The aim is to find, among 8 sheets that contain chlorine, one with an ionisation energy of 6.4 eV within 0.1 eV. Candidates are calculated one after the other with r2SCAN+rVV10 in VASP 6.6.1. The crystal structures were relaxed beforehand with rev-vdW-DF2. The table below lists the band gap of each candidate from earlier calculations.

\begin{tabular}{lrr}
\hline
candidate & form & band gap (eV) \\
\hline
Ni2BrCl3 & single layer & 1.950 \\
TiCl3 & 2 layers & 0.327 \\
CrCl3 & 2 layers & 2.442 \\
Ag2ReCl6 & single layer & 1.435 \\
GeSnPCl & 2 layers & 1.160 \\
VClO & single layer & 0.173 \\
MnCdCl4 & 2 layers & 3.114 \\
CrClO & single layer & 1.506 \\
\hline
\end{tabular}

For sheets that contain chlorine, earlier results indicate that the ionisation energy is mostly higher where the band gap is larger. The choice of candidates follows this.

For the first candidate, Ni2BrCl3, the ionisation energy comes out as 6.9 eV.

The value is too high, so we turn to GeSnPCl, whose band gap is smaller at 1.160 eV. Its result is 5.7 eV.

A straight line through the last two results puts the target at a band gap of about 1.621 eV. Of the remaining candidates, CrClO comes nearest (1.506 eV) and gives 6.4 eV.

With a result inside the tolerance, this is the crystal sought, found after three runs.